# Screening crystals of four elements for a set value of minimum direct gap

Goal: find which of 8 crystals of four elements has a minimum direct gap of 1.781 eV, within 0.100 eV. Candidates are calculated one at a time with DD-r2SCANH in the unnamed code. Before these calculations, all structures had been relaxed with HSE06.

The candidates and their known mean atomic masses are listed below.

| candidate | mean atomic mass (u) |
|---|---|
| InCu2BS4 (I-4) | 47.6 |
| Cd2Si2AsP3 (C2) | 56.1 |
| LiAgB2S4 (I-4) | 33.1 |
| LiAgB2Te4 (I-4) | 80.9 |
| Ti4PdPt3Ge4 (P-43m) | 97.8 |
| LiAgB2O4 (I-4) | 25.1 |
| Ba2HfSe2S2 (I4/mmm) | 96.5 |
| Li2InBS4 (I-4) | 33.5 |

The choice is guided by earlier results for crystals of four elements: there, a higher mean atomic mass mostly means a smaller minimum direct gap.

Starting with LiAgB2Te4, we obtain a minimum direct gap of 2.251 eV. Too high. We move to a higher mean atomic mass and take Ba2HfSe2S2 (96.5 u), which gives 1.803 eV. This is the crystal that was looked for, and the search ends.